### Finding the share of Cu replaced by Ag that gives CdCu2SnSe4 (I-42m) a wanted lattice parameter c

We want the lattice parameter c of CdCu2SnSe4 (I-42m) to be 11.64 Å, within 0.04 Å, and vary the share of Cu replaced by Ag to get there. The calculations use PET-OMat-S in UPET. The calculations are limited to 0, 25, 50, 75 and 100 %, and no other settings are possible.

At 25 % the result is 11.76 Å. This is too high, and one run does not show which way to go, so a second run is made at 0 %. It gives 11.63 Å. That is close enough to the target 11.64 Å, and the search ends after two runs.